Finding the right pressure for a target lattice parameter c of Li2TaNbO6 (R-3)

We want to find the pressure at which Li2TaNbO6 (R-3) has a lattice parameter c of 13.783 Å, to within 0.009 Å. The calculations use PBE in Quantum ESPRESSO. In this set of calculations, runs are possible at 0, 2, 4 and 8 GPa and nowhere in between.

Starting at 0 GPa, we obtain 13.851 Å.
So far the result is too high. We know that pressure usually shortens the lattice parameters. That points us to 2 GPa, and this run gives 13.804 Å.
Still short of the target, so we push on to 8 GPa, which gives 13.677 Å.
The runs at 2 GPa and 8 GPa fall on either side of the target. A run at 4 GPa, in between, gives 13.759 Å.
So the search ends without a match. Between 2 GPa and 4 GPa the result crosses 13.783 Å, yet both results miss the tolerance. We report 2 GPa, which gives 13.804 Å, as the closest. A linear estimate puts the target at about 2.9 GPa.